**Matching a set ionisation energy across films with (010) faces**

The search covers 11 films with (010) faces. Its aim is an ionisation energy of 6.4 eV, within 0.1 eV. Each step is one calculation with HSE06 in VASP 6.6.1. Before these calculations, all structures were relaxed with PBE. Earlier calculations provide the band gap for all candidates. The table gives them.

```
candidate	crystal structure	film	band gap (eV)
Ga3As2P(010)	Imm2	12.0 Å	1.7
TiO2(010)	Pnma	7.5 Å	4.8
MgSiN2(010)	Pna2_1	13.0 Å	4.2
TiSnO4(010)	Cmmm	10.1 Å	3.0
Cd5Te3Se2(010)	Cm	6.9 Å	2.2
AlBN2(010)	–	10 Å, Al at the surface	3.2
SiGeSn(010)	Cm	4.2 Å, H-capped	2.6
HfPbS3(010)	Pnma	5.7 Å	2.6
Ge5Te4S(010)	Cm	8.3 Å	1.3
Ge2SnTe3(010)	Cm	6.5 Å	0.9
KCdCl3(010)	Pnma	4.1 Å	5.6
```

This search draws on earlier results for films with (010) faces. In those, the ionisation energy was mostly higher when the band gap was larger. The next candidate is chosen accordingly.

For SiGeSn(010), the first candidate, the ionisation energy is 5.4 eV.

The result falls short. Next comes AlBN2(010), with a larger band gap of 3.2 eV. The calculation gives 6.0 eV.

A result that is too low calls for a larger band gap. The candidate TiO2(010) has 4.8 eV. It yields 8.8 eV.

The value is too high. The search moves to a smaller band gap. For MgSiN2(010), with 4.2 eV, the result is 6.4 eV.

The calculation for MgSiN2(010) gives 6.4 eV. That meets the target of 6.4 eV. The search took four runs.